The aim was to identify which of 10 crystals of three elements had a minimum optical phonon frequency of 106 cm⁻¹ within 4 cm⁻¹. Candidates were calculated one after the other with PBEsol in VASP 6.6.1.

Earlier calculations had provided the volume per atom for every candidate, as summarised in the following table.

| candidate | volume per atom (Å³) |
|---|---|
| LaScO3 (P2_1/m) | 15.58 |
| Co2AuSn (P4/mmm) | 14.02 |
| Nb2Al3Ni (P6_3/mmc) | 14.59 |
| ZnOsO4 (P2/c) | 10.82 |
| TiSnO4 (I-4m2) | 12.69 |
| Cd4Se3S (P-43m) | 27.34 |
| Sc5AlN6 (R32) | 12.65 |
| Sc3GaN4 (P-6m2) | 12.67 |
| Mg7ZnO8 (Cmmm) | 9.38 |
| BaPtPb (P-6m2) | 29.48 |

Among crystals of three elements, a larger volume per atom had mostly gone with a lower minimum optical phonon frequency in earlier results, and this was used to select the next candidate.

The search started with BaPtPb and obtained 54 cm⁻¹. The value lay below the target, and the search moved to a smaller volume per atom. The candidate LaScO3, with a volume per atom of 15.58 Å³, gave 104 cm⁻¹. The search among crystals ended here, as this candidate matched the target within the tolerance.